Using CP2K with LDA, I determine at which share of Sn replaced by Pb the lattice parameter a of SiGe2Sn (Cm) is 13.4830 Å, to within 0.0070 Å. The set of settings I can compute is fixed to 0, 33.3, 66.7 and 100 %, and no other setting can be checked.

The first run, at 66.7 %, gives 13.5352 Å.

The value is too high, but I do not yet know the direction. At 33.3 %, I obtain 13.4782 Å.

The result lies within the tolerance. I end the search after two runs.

Interpolating the results, exactly 13.4830 Å corresponds to about 36.1 %.